For CdPbSe2 (P6_3mc), we want the strain along [11-20] under uniaxial stress that gives a volume per atom of 28.372 Å³ within 0.020 Å³. Calculations with LDA in SIESTA 5.4.2 settle this. We can run the calculations at -4.5, -3, -1.5 and 0 %, and at no other settings.

Our first run is at −3 %. It yields 28.566 Å³.

So far the result is too high, and stretching a crystal usually gives it more volume. That points to −4.5 % as the next setting. It gives 28.358 Å³.

This meets the target of 28.372 Å³ within the tolerance, so no further runs are needed. In total the search took two runs.